I looked for the biaxial strain in the (001) plane at which the band gap of Li5CuSO2 (P4/mmm) hits 2.63 eV (tolerance 0.01 eV), using r2SCAN in Quantum ESPRESSO 7.5. All structures had been relaxed with PBE before these runs. Runs are only available at -1.2, 0, +1.2 and +2.4 %.

I started at +2.4 % and got 2.57 eV. The value from the first run, at the edge of the available settings, is too low. That leaves one direction only, and 0 % gives 2.68 eV.

A linear estimate from the last two runs points to about +1.1 %, so I ran the nearest setting, +1.2 %: 2.63 eV. This is within the tolerance, and the search is done.

For reference, here are all the runs in the order they were made.

```
strain (%)  band gap (eV)
2.4                  2.57
0                    2.68
1.2                  2.63
```